Target: an effective electron mass of 0.637 mₑ, give or take 0.020 mₑ. Candidates: 11 sheets that contain sulfur. Method: GLLB-SC in GPAW, one crystal per run. The crystal structures were relaxed beforehand with PBEsol, a different method from the one used here. The table lists the minimum direct gap of every candidate, taken from earlier calculations.

| candidate | minimum direct gap (eV) |
|---|---|
| Sn3SO6 | 3.92 |
| CdS | 3.20 |
| PbS | 2.88 |
| BiSb3S6 | 1.73 |
| Sr3SO6 | 6.67 |
| As2S3 | 3.77 |
| Sb2As2Te2SeS3 | 1.44 |
| W2SeS3 | 2.50 |
| Pb3SO6 | 4.81 |
| In2Sb2Te2SeS3 | 2.11 |
| Bi2Sb2Te2SeS3 | 1.60 |

Earlier results on sheets that contain sulfur link the two properties. Where the minimum direct gap is larger, the effective electron mass is mostly larger as well, and this guides which candidate to try.

The first run, for Bi2Sb2Te2SeS3, gives 0.187 mₑ. Below target. Next is Sn3SO6, with a larger minimum direct gap of 3.92 eV. Result: 0.534 mₑ. A straight line through the last two results puts the target at a minimum direct gap of about 4.61 eV. Of the candidates left, Pb3SO6 comes nearest, at 4.81 eV, and gives 0.598 mₑ. The result is below the target, so we move to a larger minimum direct gap. Sr3SO6 has 6.67 eV and gives 0.633 mₑ. That fits, so the search stops with this crystal after four runs.